The task is to find which of 10 crystals that contain platinum has a longitudinal speed of sound of 4.18 km/s, within 0.06 km/s. The longitudinal speed of sound is calculated with PET-OMat-S in UPET, one candidate at a time.

We begin from the volume per atom of the candidates, available from earlier calculations and listed below.

| candidate | volume per atom (Å³) |
|---|---|
| PdPtSi2 (Pmn2_1) | 15.214 |
| Fe2Ni2Pt (I4mm) | 12.297 |
| PtPb2 (I4/mcm) | 24.476 |
| Al3Pt5 (Cmmm) | 14.838 |
| NiPtSn2 (P-3m1) | 19.121 |
| Al3NiPt (P3m1) | 15.096 |
| MnFeCo9Pt (P3m1) | 11.552 |
| VPt8 (I4/mmm) | 15.257 |
| Al3NiPtMo (Amm2) | 14.039 |
| Co4NiCu5Pt2 (Pmm2) | 12.202 |

The choice is guided by what earlier results show for crystals that contain platinum: a larger volume per atom usually comes with a lower longitudinal speed of sound.

Starting with Al3NiPtMo, we find a longitudinal speed of sound of 5.58 km/s.

This is too high, so the next candidate should have a larger volume per atom: NiPtSn2, with a volume per atom of 19.121 Å³. It gives 4.02 km/s.

Since the value is too low, the next candidate is VPt8, with a smaller volume per atom of 15.257 Å³. Its result is 4.15 km/s.

The result meets the target of 4.18 km/s within the tolerance, and this crystal is the one sought.